Electron affinity across films with (001) faces that contain oxygen: locating a wanted value

Among 11 films with (001) faces that contain oxygen, we want one with an electron affinity of 2.0 eV, give or take 0.1 eV. The calculations use PBE in CP2K and treat one candidate per run. We did not relax the structures with the same method: that step was done with PBEsol.

Earlier calculations have already provided the band gap of these candidates. They are listed here.

```
candidate    crystal structure    film  band gap (eV)
SiGeO4(001)            P-42_1m  11.1 Å          0.934
LaLuO3(001)               Pnma  11.6 Å          2.995
GeO2(001)                 Pbcn   7.2 Å          1.988
ScNbO4(001)               P2/c   7.6 Å          2.765
ZrTiO4(001)             I4_1/a  10.4 Å          3.061
GaInO3(001)               C2/m  17.7 Å          0.602
ZrSeO(001)               P2_13   8.7 Å          1.465
NbAlO4(001)               C2/m   6.2 Å          3.731
ZrGeO4(001)             I4_1/a   5.3 Å          3.684
SrHfO3(001)               Pnma  11.5 Å          3.813
ScInO3(001)               C2/m   6.6 Å          2.721
```

To choose the next candidate, the workflow relies on earlier results for films with (001) faces that contain oxygen: in these, a larger band gap mostly comes with a smaller electron affinity. First up is ZrGeO4(001), with a result of 3.7 eV. That is too high, so the next candidate has a larger band gap: SrHfO3(001), with 3.813 eV. It gives 1.9 eV. Its result is within the tolerance, so the search stops here with this crystal as the answer.